Calculations with PET-OMat-S in UPET were run on 13 crystals that contain aluminium, one at a time, to find one whose elastic constant C33 reached 226.97 GPa within 6.00 GPa. Known from previous calculations, the volume per atom of the candidates was as follows.

```
candidate    structure  volume per atom (Å³)
AlPd6BBi           P-6                 15.35
AlGa2In3P6        P3m1                 23.60
Ta3AlNi8           R3m                 12.63
Al5Sb4As           R3m                 28.86
AlSnAsSe        P4/mmm                 22.90
Al3NiPt           P3m1                 15.10
Al4Ir2Ru2Mo       P3m1                 17.10
Mn3ZnAl5Cu3       P4mm                 13.18
NbAl2Co         P4/mmm                 14.59
VAl             P4/mmm                 14.28
Sc3Al3Ga2Pt      P-62m                 17.92
AlCo2Pt         I4/mmm                 12.77
Ti2AlRu        Heusler                 15.41
```

Guide for the choice: in earlier results for crystals that contain aluminium, those with a larger volume per atom mostly had a lower elastic constant C33.

First candidate: Sc3Al3Ga2Pt. Its elastic constant C33 came out as 168.61 GPa. The last result was below the target. Next was VAl, chosen for its smaller volume per atom of 14.28 Å³, and it gave 225.29 GPa. With 225.29 GPa, VAl was close enough to 226.97 GPa. The search ended after two runs.